The task is to find the strain along [0001] under uniaxial stress at which GaAlN2 (P3m1) has a minimum direct gap of 2.56 eV, within 0.01 eV. The calculations use LDA in CP2K. Before these calculations, all crystal structures had been relaxed with PBEsol. Runs are possible only at -1, 0, +1 and +2 %.

The first run is at 0 % and gives 2.74 eV. This is too high. One run does not show which way to go, so a second run follows at +2 %. It gives 2.56 eV. This meets the target of 2.56 eV. The search took two runs.